We want to know at which thickness of a hydrogen-capped film with (11-20) faces the ionisation energy of SiGe (R-3m) comes to 4.69 eV, allowing a deviation of 0.03 eV. Calculations with LDA in SIESTA give the answer. Before these calculations, the structures had been relaxed with another method, PBE. The set of allowed settings is limited to 4, 6, 7.9 and 9.9 Å.

The first run, at 9.9 Å, gives 4.61 eV. The first run used a setting at one end of the range, and its value came out too low. Only settings on one side remain, so the next run uses 7.9 Å. It gives 4.68 eV. This is within the tolerance, so the search ends after two runs.